The task here is to pick out, from 12 crystals that contain cadmium, one with a formation energy of −1.363 eV/atom to within 0.060 eV/atom. The formation energy is calculated one crystal after another, using SevenNet-l3i5 in SevenNet. We already have the volume per atom for all candidates from earlier calculations:

```json
[
  {"candidate": "Zn5CdO6", "structure": "P-4m2", "volume per atom (Å³)": 13.08},
  {"candidate": "MgCdTe2", "structure": "P-4m2", "volume per atom (Å³)": 35.41},
  {"candidate": "CdTe", "structure": "wurtzite", "volume per atom (Å³)": 36.40},
  {"candidate": "MgZnCdTe3", "structure": "P3m1", "volume per atom (Å³)": 33.45},
  {"candidate": "CdAgN", "structure": "P-6m2", "volume per atom (Å³)": 18.74},
  {"candidate": "Mg3Cd2O5", "structure": "I4/mmm", "volume per atom (Å³)": 11.54},
  {"candidate": "Zn3CdS2O2", "structure": "Amm2", "volume per atom (Å³)": 17.94},
  {"candidate": "HgCdTe2", "structure": "P3m1", "volume per atom (Å³)": 36.78},
  {"candidate": "NbCd", "structure": "Pmma", "volume per atom (Å³)": 19.12},
  {"candidate": "Cd6Se5S", "structure": "P2/m", "volume per atom (Å³)": 23.29},
  {"candidate": "Cd3CuSn2O8", "structure": "Pm", "volume per atom (Å³)": 12.95},
  {"candidate": "MnCdTe2", "structure": "I-42d", "volume per atom (Å³)": 34.21}
]
```

Guide for the choice: in earlier results for crystals that contain cadmium, those with a larger volume per atom mostly also have a higher formation energy.

1. I started with NbCd, which gives a formation energy of 0.219 eV/atom.
2. Too high. Going to a smaller volume per atom, I picked Mg3Cd2O5 (11.54 Å³), which gives −1.906 eV/atom.
3. The last two results, joined by a straight line, point to a volume per atom of about 13.48 Å³. Among the candidates left, Zn5CdO6 is nearest, with 13.08 Å³, and gives −1.351 eV/atom.

This result fits, so this crystal is the answer and the search ends.